A crystal with a bulk modulus of 97.4 GPa, to within 10.0 GPa, is to be found among 16 crystals with the rock-salt structure. Each candidate is calculated in turn with LDA in GPAW. The mean nearest-neighbour distance of each candidate, known from earlier calculations, is listed in the following table.

```
candidate	mean nearest-neighbour distance (Å)
TiN	2.09
GaTe	2.87
MgO	2.08
LaAs	3.03
ZrC	2.32
CeTe	3.09
WC	2.16
ZrSi	2.65
ZrGe	2.68
SnS	2.84
NaF	2.26
ScP	2.60
InP	2.71
InTe	3.04
HgSe	2.81
GeS	2.64
```

The choice was guided by earlier results for crystals with the rock-salt structure, in which the bulk modulus is mostly lower where the mean nearest-neighbour distance is larger. For the first candidate, ZrSi, a value of 127.0 GPa is found. The last value lies above the target. Moving to a larger mean nearest-neighbour distance, InP (2.71 Å) is calculated, and 91.0 GPa is obtained. The target 97.4 GPa is thereby met, so this crystal was taken as the one looked for.